The question was at which pressure the lattice parameter a of CrMo3CN3 (Pm) reaches 5.5301 Å, within 0.0010 Å. It was answered by calculations with SCAN in VASP. Runs can only be carried out at the following settings: 0, 1.5, 3 and 6 GPa.

The first run, at 0 GPa, gave 5.5415 Å.

Because the result so far was too high and pressure usually shortens the lattice parameters, 3 GPa was chosen next. It gave 5.5294 Å. The target of 5.5301 Å is met within the tolerance, so no further runs were needed.